Goal of this workflow: among 12 crystals of four elements, find one whose band gap is within 0.070 eV of 1.951 eV. The candidates are calculated one at a time in GPAW at the PBEsol level.

From earlier calculations, the formation energy of every candidate is already known:

| candidate | structure | formation energy (eV/atom) |
|---|---|---|
| Zn2HgSeS2 | P3m1 | −0.5481 |
| ZnBeTeS | Cm | −0.6046 |
| MgZrAl2O6 | P4/mmm | −2.7239 |
| ZnPb2TeSe2 | Immm | −0.3603 |
| AlAuTeS | I2_12_12_1 | −0.3780 |
| ZrTi2NbSi4 | Pmmm | −0.5518 |
| Y2SnPbO6 | R32 | −2.3248 |
| Na2AlCoO4 | C2/m | −1.9558 |
| CoNi3SiPb3 | Pm | 0.0201 |
| Ti3Co2NiSi3 | Amm2 | −0.8564 |
| CsLiPb2Br6 | P4/mmm | −1.1751 |
| Ge4SnTe3Se2 | Cm | −0.1841 |

In earlier results for crystals of four elements, the band gap was mostly smaller where the formation energy was higher. We use that to pick the next candidate.

1. First up is ZnPb2TeSe2. The calculation gives a band gap of 0.000 eV.
2. The result is below the target. Next is MgZrAl2O6, whose formation energy is lower at −2.7239 eV/atom, and it comes out at 1.939 eV.

This is the crystal we were looking for, and the search ends here.